The task is to determine the pressure that brings the lattice parameter c of NbPtS4 (C2/m) to 5.9212 Å, allowing a deviation of 0.0020 Å. Each run is a PBE+D3(BJ) calculation in VASP. Consider only 0, 0.5, 1 and 1.5 GPa, since runs at any other setting are not possible here.

The run at 0 GPa returns 5.9570 Å.

The current result is too high. It is known that pressure usually shortens the lattice parameters. The search therefore moves to 1 GPa, which gives 5.9330 Å.

Drawing a straight line through the last two results puts the target near 1.49 GPa. The closest setting available is 1.5 GPa. It gives 5.9199 Å.

This meets the target: at 1.5 GPa the value is 5.9199 Å. The search took three runs.